Which of 12 crystals of four elements has a band gap of 10.540 eV, within 0.200 eV? The band gap is calculated for one candidate at a time, with PBE0@PBE in GPAW. Structure relaxation was done earlier, with PBE. The mean atomic mass of each candidate is already known. It is listed below.

| candidate | structure | mean atomic mass (u) |
|---|---|---|
| Al3Ga3P5N | Cm | 38.2 |
| YTaSi2O8 | I-4m2 | 37.8 |
| La2ZnP2Te | P-6m2 | 88.8 |
| GeSnTeS | R3m | 87.8 |
| BaLaGaO4 | I4mm | 58.6 |
| CaLiAlF6 | P-31c | 20.9 |
| MgCd4Se2S3 | Cm | 72.8 |
| HfGeSn2O8 | Immm | 51.4 |
| Mg2ZnCdSe4 | Pm | 67.8 |
| Cs2Au2Br3Cl3 | Fmm2 | 100.6 |
| NaLaHf2O6 | Fm-3m | 61.5 |
| BaCaZr2O6 | Amm2 | 45.6 |

Among crystals of four elements, a higher mean atomic mass mostly goes with a smaller band gap, according to earlier results. The search made use of this.

First, GeSnTeS is tried. It gives a band gap of 1.103 eV. This falls short of the target. YTaSi2O8 is chosen next, since its mean atomic mass of 37.8 u is lower. The result is 6.045 eV. The result is below the target. So the next candidate has a lower mean atomic mass: CaLiAlF6, at 20.9 u. It gives 10.658 eV. The crystal meets the condition. The search took three runs.